At what pressure is the volume per atom of Cu2AsCl (P3m1) equal to 16.583 Å³, within 0.060 Å³? r2SCAN+D3(BJ) calculations in VASP give the answer. The available settings are 0, 1.5, 3 and 4.5 GPa, and no others can be run.

First run: 0 GPa, result 16.701 Å³. The current value is too high. It is known that pressure lowers the volume per atom. This points to 3 GPa, and the run there gives 16.088 Å³. The target lies between the results at 0 GPa and 3 GPa. The next run, at 1.5 GPa between them, gives 16.381 Å³. Neither neighbour is within the tolerance: 0 GPa and 1.5 GPa bracket 16.583 Å³ but both miss. Closest: 0 GPa, at 16.701 Å³. A straight line between the two gives roughly 0.6 GPa.